The task is to determine the strain along [110] under uniaxial stress at which the band gap of ZnCd3Te4 (P-43m) reaches 0.673 eV, within 0.009 eV. This is addressed by calculations with LDA in the unnamed plane-wave code. Only the following settings can be evaluated: -3.6, -2.4, -1.2 and 0 %.

A first calculation at -2.4 % yields 0.653 eV. The result lies below the target. To establish the direction, a second run is carried out at 0 %, which yields 0.738 eV. The results at -2.4 % and 0 % lie on either side of the target. A run at -1.2 %, between them, gives 0.699 eV. The target of 0.673 eV lies between the results for the neighbouring settings -2.4 % and -1.2 %, but neither result is within the tolerance. The closest is -2.4 %, with 0.653 eV. A straight line between the two results reaches the target at about -1.9 %.